Which of 13 crystals of space group C2/m that contain selenium has a volume per atom of 28.97 Å³, within 0.50 Å³? We calculate the volume per atom one candidate at a time with PBEsol in VASP.

Known values of the mean atomic mass for the candidates:

| candidate | mean atomic mass (u) |
|---|---|
| Ga2Se3 | 75.3 |
| Nb5Se2S2 | 76.3 |
| Co2NiSe4 | 70.3 |
| Sb4Te3Se3 | 110.7 |
| Sb4Te3Se2S | 106.0 |
| Pb4TeSe2S | 143.3 |
| TiNb2VSe8 | 76.4 |
| SiSn3Se8 | 84.7 |
| NbPt2Te2Se4 | 117.1 |
| TaPt2Te2Se4 | 126.9 |
| VPt2Te2Se4 | 112.5 |
| Rb2TeSe4 | 87.8 |
| Li2FeSe3 | 51.1 |

Earlier results show a trend for crystals of space group C2/m that contain selenium. A higher mean atomic mass usually comes with a larger volume per atom. We choose candidates with this in mind.

We start with TaPt2Te2Se4, which gives 23.52 Å³. That falls short. A higher mean atomic mass should help, so we take Pb4TeSe2S with 143.3 u. It yields 28.86 Å³. That is the crystal we were after. The search ends.